Which pressure gives YS (rock salt) the wanted mean nearest-neighbour distance

The aim was to find the pressure at which the mean nearest-neighbour distance of YS (rock salt) reached 2.6924 Å, within 0.0020 Å. Calculations with PBEsol in ABINIT 10.8.3 were used. Runs were possible only at 0, 1.5, 3, 4.5 and 6 GPa.

The first run, at 0 GPa, gave 2.7295 Å. It is known that pressure usually brings the atoms closer together. Because the current value was too high, 3 GPa was chosen next. It gave 2.7047 Å.

From a straight line through the last two points, the target lay at about 4.5 GPa. A run at the nearest available setting, 4.5 GPa, returned 2.6934 Å. That met the target of 2.6924 Å within the tolerance, which closed the search.